# Matching a wanted band gap within a set of crystals of space group I-4

The question is which of 10 crystals of space group I-4 has a band gap of 3.37 eV, within 0.20 eV. We calculate the band gap one candidate at a time, with PW91 in SIESTA 5.4.2.

Earlier calculations give the mean nearest-neighbour distance of each candidate, as listed below.

```
candidate  mean nearest-neighbour distance (Å)
AlIn4P5                                   2.49
Ga2CdSe4                                  2.50
LiMnPO4                                   1.70
AlIn4Sb5                                  2.79
GaPO4                                     1.62
AlIn2SbN4                                 2.06
Ga4SbAsP2                                 2.45
AlIn4As5                                  2.59
Zr2SiGeO8                                 1.81
HgAl2Se4                                  2.48
```

We are guided by earlier results for crystals of space group I-4, in which those with a larger mean nearest-neighbour distance mostly show a smaller band gap. The search begins with Ga4SbAsP2, whose band gap turns out to be 0.49 eV. We are below the target, so we move to a smaller mean nearest-neighbour distance and take LiMnPO4 (1.70 Å). The result is 2.77 eV. Too low. The next candidate, GaPO4, has a smaller mean nearest-neighbour distance of 1.62 Å and gives 4.47 eV. After three runs, the search ends without a match. Going by the results so far and the rule we used to guide the search, the crystal we want should have a mean nearest-neighbour distance between 1.62 Å and 1.70 Å. None of the untried candidates lies in that interval. The closest result was that of LiMnPO4, at 2.77 eV.